Among 13 elemental crystals, we look for one with an elastic constant C12 of 29.3 GPa ± 5.0 GPa. Candidates are calculated one by one with optB88-vdW in VASP.

Earlier calculations give the volume per atom of each candidate:

| candidate | structure | volume per atom (Å³) |
|---|---|---|
| Si | diamond | 20.442 |
| Pd | fcc | 15.241 |
| Cu | fcc | 11.918 |
| Au | bcc | 18.084 |
| Pt | fcc | 15.759 |
| Ag | fcc | 17.602 |
| Zr | fcc | 22.917 |
| Au | fcc | 17.998 |
| Hf | fcc | 22.105 |
| Rh | fcc | 14.046 |
| Ge | P6_3/mmc | 24.348 |
| Ta | bcc | 18.184 |
| Mo | bcc | 15.835 |

In earlier results on elemental crystals, the elastic constant C12 was mostly lower for those with a larger volume per atom. This trend guides the choice. The first calculation, for Ta, gives an elastic constant C12 of 163.9 GPa. The result lies above the target. A crystal with a larger volume per atom comes next, Ge (24.348 Å³), and gives 31.9 GPa. This crystal is the match, and the search concludes.